This search asks at which strain along [001] under uniaxial stress IrO2 (rutile) reaches a density of 11.23 g/cm³, within 0.01 g/cm³. VASP with optB88-vdW supplies the values. Only the settings -3, -1.5, 0, +1.5 and +3 % are available for a run, and the search stays within them.

The search begins at 0 %, which gives 11.33 g/cm³. So far the value is too high. We know that stretching a crystal usually lowers its density. This points to +3 % as the next setting, and it yields 11.21 g/cm³.

Since the results at 0 % and +3 % bracket the target, we try +1.5 %, which lies between them, and obtain 11.27 g/cm³. Since 11.23 g/cm³ falls between the results of the adjacent settings +1.5 % and +3 %, and both lie outside the tolerance, no setting succeeds. The nearest is +3 % with 11.21 g/cm³. A linear estimate puts the target at roughly +2.5 %.